The aim is to find the isotropic strain at which the width of the top valence band of TlCl (CsCl type) reaches 1.92 eV, within 0.02 eV. This is determined by calculations with PBEsol in the unnamed code. Runs can be carried out at -2, -1.5, -1, 0, +0.5, +1, +1.5, +2, +2.5 and +3 % and at no other settings.

The first run, at −1 %, gave 2.32 eV. A value above the target was obtained, and one run alone gives no direction, so +1.5 % was tried next, with the result 2.08 eV. A straight line through the last two runs reaches the target at about +3.17 %. The nearest available setting, +3 %, gave 1.87 eV. A linear estimate from the last two results places the target near +2.64 %. The closest available setting is +2.5 %, which gave 1.93 eV. The target of 1.92 eV is thereby met within the tolerance, and the search was stopped.

All runs described above are listed in the following table in the order in which they were carried out.

| strain (%) | top valence band width (eV) |
|---|---|
| −1 | 2.32 |
| 1.5 | 2.08 |
| 3 | 1.87 |
| 2.5 | 1.93 |